We want the pressure at which AlTl3 (P-6m2) has a volume per atom of 26.6 Å³, within 0.1 Å³. The calculations for this are done with PW91 in Quantum ESPRESSO. One practical point before we go on: calculations can be done only at 0, 0.5, 1 and 2 GPa.

The calculation at 0 GPa comes first and gives 28.3 Å³. The value so far is too high. Since pressure lowers the volume per atom, the next run uses 1 GPa, and it gives 27.4 Å³. A straight line through the last two runs reaches the target at about 1.89 GPa. The nearest setting available is 2 GPa, and it gives 26.7 Å³. That is close enough to the target of 26.6 Å³, so the search stops here after three runs.